Our task is to find the pressure that brings the minimum direct gap of ZnGeO2 (C2/m) to 1.439 eV, within 0.010 eV. Each trial is a calculation with optB88-vdW, run in CP2K. Runs can only be made at 0, 1.5, 3, 4.5 and 6 GPa.

At 0 GPa, the starting point, the value comes out as 1.320 eV. The opening run, at one extreme of the settings, fell short of the target. Because of this, only settings on one side are left. We try 3 GPa next and obtain 1.438 eV. That value is near enough to the target, so we stop after two runs.